### Reaching a target volume per atom in Mg2ZnCdO4 (P3m1) by varying the biaxial strain in the (0001) plane

The question: at which biaxial strain in the (0001) plane does the volume per atom of Mg2ZnCdO4 (P3m1) reach 13.406 Å³, within 0.010 Å³? Calculations with vdW-DF-cx in SIESTA 5.4.2 answer it. Only the settings -1.2, 0, +1.2 and +2.4 % are open to us.

The first run, at 0 %, gives 13.254 Å³. At this point the value is too low. A known fact helps here: stretching a crystal usually gives it more volume. It points the search toward +2.4 %. The value for +2.4 % is 13.405 Å³. That result is close enough to the target of 13.406 Å³. The search stops here.